### Change in volume per atom of lanthanum-doped crystals: search for a target value

Calculations with PET-OMat-S+D3(BJ) in UPET 0.3.1 were made, one candidate at a time, to find which of 11 lanthanum-doped crystals had a change in volume per atom of −2.2 % within 0.2 %.

Earlier calculations had already given the distance to the site's neighbours of every candidate. These values are listed below.

```
candidate  crystal structure                                                                defect  mean distance to neighbours (Å)
SrH2                    Pnma                                            La-doped, cell of 24 atoms                           2.4686
BaCuSi2P3             P2_1/m                                            La-doped, cell of 42 atoms                           3.1970
BaSnO3      cubic perovskite                                            La-doped, cell of 40 atoms                           2.8253
Na3CaYSe4              P-43m                                            La-doped, cell of 36 atoms                           2.9118
ZrHfSe4                P-3m1                                            La-doped, cell of 24 atoms                           2.8839
SrF2                  I4/mmm  La-doped, −2.25% biaxial strain in the (001) plane, cell of 24 atoms                           2.4620
Hf3TiO8                I-42m                                            La-doped, cell of 24 atoms                           2.3617
Sr2ZrHfO6               I4/m                                            La-doped, cell of 30 atoms                           2.6721
HfTi2VO8                  P2                                            La-doped, cell of 48 atoms                           2.3610
BaSnS2                P2_1/c                                            La-doped, cell of 32 atoms                           2.9575
BaSr3F8                Pm-3m                                            La-doped, cell of 24 atoms                           2.4881
```

Among lanthanum-doped crystals, earlier results had shown that the change in volume per atom was mostly smaller where the distance to the site's neighbours was larger. The candidates were picked with this in mind.

1. The calculation for La-doped ZrHfSe4, taken first, gave 3.7 %.
2. The result was too high. Next came La-doped BaCuSi2P3, with a larger distance to the site's neighbours of 3.1970 Å, which gave −2.6 %.
3. Since the value fell short of the target, La-doped BaSnS2, with its smaller distance to the site's neighbours of 2.9575 Å, was taken next, giving −2.3 %.

Its result matched −2.2 % within the tolerance, which made it the crystal looked for.